This entry identifies which of 11 crystals of three elements has a density of 4.690 g/cm³, within 0.100 g/cm³. It calculates the density for one candidate at a time with PBE+D3(BJ) in SIESTA 5.4.2.

Each candidate comes with a known mean atomic mass, given below.

```
candidate         mean atomic mass (u)
MgSiO3 (R-3)                      20.1
Ga2AsP (P3m1)                     61.3
K3BrCl2 (Immm)                    44.7
AlInBi2 (F-43m)                  139.9
Al3GaP4 (P-43m)                   34.3
Ca2ZnF6 (Immm)                    28.8
Ga8SbP7 (Cm)                      56.0
CdHg3Te4 (P-43m)                 153.1
ZnCdTe2 (R3m)                    108.2
NaLi3Br4 (Pm-3m)                  45.4
Sb2Te2Se (R-3m)                  115.5
```

The search relies on a trend from earlier results for crystals of three elements: where the mean atomic mass is higher, the density is mostly higher as well.

The search starts with Ca2ZnF6, whose density comes out at 3.763 g/cm³. Since the value lies below the target, the search picks Ga8SbP7, whose mean atomic mass of 56.0 u is higher. It gives 4.321 g/cm³. A straight line through the last two results puts the target at a mean atomic mass of about 74.0 u. Among the remaining candidates, Ga2AsP comes nearest (61.3 u) and gives 4.653 g/cm³. The search ends here, after three runs, with this crystal as the answer.